In this exercise, the density of 17 crystals of space group P4mm is calculated candidate by candidate with PET-MAD-S 1.6 in UPET, until one is found at 12.88 g/cm³ within 0.40 g/cm³. Each candidate's mean atomic mass is known already, and the table below lists it.

```
candidate    mean atomic mass (u)
Ba2Zr2N3F3                     56
ReMoO6                         47
Ti2Al10W3Mo                    63
WMoSe6                         94
Na2Au2TeSe                    108
Ti3Ta2Al11                     50
Cr3MoO12                       28
La2Pd3IrGe4                   108
TaCo3Ru3W                     106
TiGaNiRu                       69
SnPbBr2F2                      87
YSc2InN4                       44
AlAg2Ir2As                    117
Ag3Au2Pd3                     130
Cs2Na2TeS                      79
La2Ga4Pd3Ir                   107
SnPbCl2F2                      72
```

For crystals of space group P4mm, earlier results indicate that the density is mostly higher where the mean atomic mass is higher. The choice of candidate is guided accordingly. The first calculation, for Na2Au2TeSe, yields a density of 7.57 g/cm³. This is too low, so a crystal with a higher mean atomic mass is taken next: Ag3Au2Pd3, with a mean atomic mass of 130 u. It gives 13.05 g/cm³. The value is within the tolerance of the target, and this crystal is the one sought.